At which biaxial strain in the (001) plane does the effective hole mass of Ge4Se3S (Pm) come to 0.527 mₑ, within 0.009 mₑ? This is answered by LDA calculations carried out in SIESTA 5.4.2. All structures had been relaxed with rev-vdW-DF2 before the values were calculated. Calculations can be carried out only at 0, +1.2, +2.4 and +3.6 %.

The calculation at +3.6 % yields 0.684 mₑ. The opening run at the outermost setting gave too high a value. The search was accordingly continued on the only side left, with +2.4 %, for which 0.532 mₑ was obtained. Since the target is reached within the tolerance, the search is complete.